A search over pressure for a chosen mean nearest-neighbour distance of BP (wurtzite)

To find the pressure at which BP (wurtzite) had a mean nearest-neighbour distance of 1.938 Å, within 0.002 Å, a series of r2SCAN+rVV10 calculations was run in VASP 6.6.1. Runs could be performed only at 0, 1.5, 3 and 6 GPa.

The first run, at 0 GPa, gave 1.955 Å. At this stage the result was too high. It is known that pressure usually brings the atoms closer together, so the search moved to 1.5 GPa. There the value was 1.949 Å. Drawing a straight line through the last two results placed the target near 4.3 GPa. The closest setting available was 3 GPa, and it gave 1.944 Å. A straight line through the last two runs reached the target at about 4.8 GPa. The nearest available setting was 6 GPa, which gave 1.934 Å. No setting met the tolerance. The neighbouring settings 3 GPa and 6 GPa bracketed the target of 1.938 Å, and the nearer result came from 6 GPa, at 1.934 Å. Linear interpolation between them placed the target at about 4.8 GPa.